## NaHO (P2_1/m): band gap against biaxial strain in the (001) plane

For NaHO (P2_1/m), the band gap is to be brought to 4.933 eV within 0.008 eV by choosing the biaxial strain in the (001) plane. Runs use HSE06 in the unnamed code. The structures used here were relaxed in advance at the PBEsol level. No setting other than -2, -1, 0, +1 and +2 % can be run.

First run at +1 %: the result is 4.813 eV. The value is below the target. With only one run the direction is unclear, so +2 % is tried next, giving 4.767 eV.

The last two runs, joined by a straight line, point to about -1.6 %. The run is made at -2 %, the nearest setting, and gives 4.932 eV. This lies close enough to the target of 4.933 eV, and the search stops after three runs.